The question addressed here is the pressure needed for the minimum direct gap of SrHfAl2O6 (R32) to reach 5.417 eV within 0.010 eV. It is answered by mBJ calculations run in VASP. Before these calculations, all structures were relaxed with r2SCAN. Calculations are available only at 0, 4, 8 and 16 GPa.

A first calculation at 0 GPa yields 5.182 eV. A value that is too low at the extreme setting of the range leaves only one direction open. The search continued with 8 GPa and obtained 5.305 eV.

A linear estimate from the last two runs places the target near 15.3 GPa. The closest setting that can be used is 16 GPa, and it yields 5.416 eV. The result is close enough to 5.417 eV to lie within the tolerance, so the search stops here.

The table below lists all runs described above in the order in which they were carried out.

| pressure (GPa) | minimum direct gap (eV) |
|---|---|
| 0 | 5.182 |
| 8 | 5.305 |
| 16 | 5.416 |